### Which thickness of a film with (11-20) faces brings Hf (hcp) to the desired mean nearest-neighbour distance

Using PBE in GPAW, I searched for the thickness of a film with (11-20) faces at which the mean nearest-neighbour distance of Hf (hcp) equals 3.037 Å, within a tolerance of 0.003 Å. Runs are possible only at the following settings: 4.8, 6.4, 8 and 9.6 Å.

A first run at 4.8 Å gave a value of 2.985 Å. 8 Å was tried next, because the first run, made at the end of the range of settings, gave a value that was too low and left candidates on one side only. It gave 3.025 Å. Since the last step helped but did not go far enough, I continued to 9.6 Å, which gave 3.035 Å. At 9.6 Å the value of 3.035 Å meets the target of 3.037 Å, and the search was complete after three runs.